Target: a volume per atom of 16.74 Å³, with a tolerance of 0.60 Å³. Candidates: 15 crystals of three elements. Each is calculated in turn with PBE+U in VASP 6.6.1.

Here are the candidates with their known mean atomic masses:

| candidate | mean atomic mass (u) |
|---|---|
| Mg4V2O7 (Cmce) | 23.93 |
| Eu3Ni3Sb4 (I-43d) | 111.90 |
| GdPt2Ge (Pnma) | 155.01 |
| Ba3Co2O5 (Immm) | 60.99 |
| Eu3AlP3 (Cmce) | 82.25 |
| Gd2Ga10Pt3 (P4/mbm) | 106.46 |
| Eu5NiSn3 (P6_3/mcm) | 130.51 |
| NaCoF4 (Pbcn) | 26.32 |
| MnSb2O6 (P321) | 43.83 |
| Fe3ReO6 (P2_1/c) | 44.97 |
| Ti2Fe4O9 (Cc) | 30.87 |
| VAg2O3 (P2_1/c) | 52.45 |
| VAgO2 (P4_12_12) | 47.70 |
| GaFeF5 (Cmcm) | 31.51 |
| LiFeF3 (Cmc2_1) | 23.96 |

We choose candidates with one rule in mind: in earlier results for crystals of three elements, those with a higher mean atomic mass mostly had a larger volume per atom.

For Ti2Fe4O9, the first crystal calculated, the volume per atom is 10.75 Å³. That's too low, so next is a crystal with a higher mean atomic mass: Eu3AlP3, at 82.25 u. It gives 26.09 Å³. Drawing a straight line through the two latest results gives a mean atomic mass of about 50.93 u. We take VAg2O3, at 52.45 u the closest of those left, and get 14.34 Å³. From the last two results, a linear estimate places the target at a mean atomic mass of about 58.54 u. Among the candidates left, Ba3Co2O5 with 60.99 u is nearest. It gives 16.87 Å³. This crystal meets the target, and the search ends after four runs.